Calculations with vdW-DF-C09 in SIESTA are used to search 9 crystals that contain tantalum for one whose mean nearest-neighbour distance comes to 2.1965 Å, allowing a deviation of 0.0200 Å, with one candidate calculated at a time.

For all candidates the mean atomic mass is known in advance, as the following table shows.

```
candidate      structure  mean atomic mass (u)
TaWTe3S             P3m1                   130
Sr2TaBiO6         P2_1/c                    66
Ba3LaTaAl3O12       Amm2                    50
TaSnSe4             P2/m                   103
TaVSe5               P-1                    90
LaTa2AlO8             Cm                    55
TaP              WC type                   106
ScTaGe2O6          Fm-3m                    47
Ta5AlSiC3            R3m                   100
```

The choice of candidates is guided by earlier results for crystals that contain tantalum, in which the mean nearest-neighbour distance is mostly larger where the mean atomic mass is higher.

For the first candidate, TaVSe5, the result is 2.4526 Å. The result lies above the target, so the next candidate should have a lower mean atomic mass. This is LaTa2AlO8, whose mean atomic mass is 55 u, and it yields 1.9297 Å. A linear estimate from the two latest results gives a mean atomic mass of about 73 u for the target, and Sr2TaBiO6, which at 66 u comes nearest among the remaining crystals, gives 2.1446 Å. Across the three runs carried out, no crystal met the requirement. The guiding rule and the values already obtained indicate that the desired mean atomic mass should lie between 66 u and 90 u, and because none of the untried candidates falls inside these bounds, the search was brought to an end. The nearest value was found for Sr2TaBiO6, namely 2.1446 Å.